Tuning the lattice parameter c of CaZn2Sb2 (P-3m1) by pressure

This section determines the pressure for which the lattice parameter c of CaZn2Sb2 (P-3m1) is 7.3569 Å within 0.0200 Å. All runs use PBE in VASP 6.6.1. Runs are available at 0, 2, 4 and 6 GPa and at no intermediate or further settings.

The first calculation is done at 0 GPa and gives 7.4739 Å. The result so far is too high. Since pressure usually shortens the lattice parameters, the next run used 4 GPa, which gave 7.2470 Å. From the last two runs, a linear estimate gives roughly 2.1 GPa. The next run is therefore at 2 GPa, the nearest possible setting, and gives 7.3493 Å. This is sufficiently close to the target of 7.3569 Å, so the search ends after three runs.